Adjusting pressure to reach a chosen volume per atom in Cs2CdSnBr5Cl (Amm2)

This workflow looks for the pressure that brings the volume per atom of Cs2CdSnBr5Cl (Amm2) to 31.0 Å³, allowing a deviation of 0.3 Å³, and answers the question with PBEsol calculations in VASP. No runs can be made between the listed settings, which are 0, 2, 4 and 6 GPa.

Starting at 0 GPa, the workflow obtains 34.9 Å³. It is known that pressure lowers the volume per atom. With the value so far too high, the workflow continues on the side this indicates and calculates 4 GPa, which yields 31.1 Å³. The result is within the tolerance, so the workflow accepts it and stops the search.